### Matching a wanted Young's modulus among crystals that contain rubidium

To find which of 9 crystals that contain rubidium reaches a Young's modulus of 10 GPa, to within 1 GPa, the candidates go through PET-OMat-S calculations in UPET one at a time.

Earlier calculations supply one number per candidate, the volume per atom:

| candidate | volume per atom (Å³) |
|---|---|
| Rb2KScF6 (Fm-3m) | 19.3 |
| CsRbSnI6 (F-43m) | 47.7 |
| RbBiTe2 (P6_3/mmc) | 40.0 |
| CsRbCdSnI6 (P2/m) | 45.5 |
| CsRb3Ga4S8 (C2) | 31.2 |
| RbYV2O6 (P4/mmm) | 11.9 |
| CsRbSnBr6 (F-43m) | 38.6 |
| Rb2Li2SeS (P2_1/m) | 25.7 |
| CsRbSnCl6 (F-43m) | 33.2 |

The search is guided by earlier results for crystals that contain rubidium, in which a larger volume per atom usually came with a lower Young's modulus. The first candidate is CsRbSnCl6, with a Young's modulus of 12 GPa. The result is too high. Aiming lower, we pick a candidate with a larger volume per atom, namely RbBiTe2 with 40.0 Å³, and obtain 32 GPa. Contrary to the rule of thumb, RbBiTe2 lands further from the target, a sign that volume per atom alone does not decide the outcome. We go on. Since the result is too high, the search turns to CsRbCdSnI6, whose volume per atom is larger at 45.5 Å³. Its result is 17 GPa. That is too high, so the next candidate should have a larger volume per atom: CsRbSnI6, at 47.7 Å³. It gives 10 GPa. The value lies within the tolerance, which makes this crystal the answer to the search.